## Finding the strain along [001] under uniaxial stress that gives MgSiO3 (C2/c) a target transverse strain

You vary the strain along [001] under uniaxial stress for MgSiO3 (C2/c) until its transverse strain comes to 0.4 % within 0.1 %. The calculations run in VASP with PBE. For this task, you pick your runs from -2, -1, +1 and +2 % and from nothing else.

At +2 %, the first calculation yields −0.5 %. The current value is too low. From physics we know that a crystal that is stretched in one direction usually shrinks across it, so +1 % is the sensible next choice. It yields −0.2 %. A linear estimate from the last two runs points to about −1.0 %. You take the closest setting, −1 %, and get 0.2 %. A straight line through the last two runs reaches the target at about −2.0 %. The nearest available setting is −2 %, which gives 0.5 %. With this result the search is complete.